**Mean nearest-neighbour distance of La2Ga3Ir2Sb3 (Cm) as a function of biaxial strain in the (001) plane**

We sought the biaxial strain in the (001) plane at which the mean nearest-neighbour distance of La2Ga3Ir2Sb3 (Cm) reaches 2.6564 Å within 0.0008 Å, using PBE calculations in GPAW. Calculations are available only at the following settings: -1, 0, +1 and +2 %.

The search started at 0 % with a result of 2.6608 Å.

It is known that stretching a crystal usually moves its atoms apart. As the value so far was too high, the search moved to -1 %, where the result was 2.6562 Å. This lies within the tolerance of the target value, and the search therefore stops here.